We seek the pressure at which the density of CuAgCl2 (R3m) comes to 5.05 g/cm³, within 0.04 g/cm³. Each run is a calculation with PBE in Quantum ESPRESSO. The settings open to calculation are 0, 1.5, 3 and 6 GPa.

A first calculation at 0 GPa gives 4.35 g/cm³.

At this stage the value is too low. Because pressure raises the density, the search moves to 1.5 GPa. The result is 4.52 g/cm³.

A straight line through the last two runs reaches the target at about 6.2 GPa. The nearest available setting is 6 GPa, and it gives 5.05 g/cm³.

This value is close enough to the target of 5.05 g/cm³. No further run is needed.

The following table gathers the runs just described. Their order is the order of execution.

\begin{tabular}{lr}
\hline
pressure (GPa) & density (g/cm³) \\
\hline
0 & 4.35 \\
1.5 & 4.52 \\
6 & 5.05 \\
\hline
\end{tabular}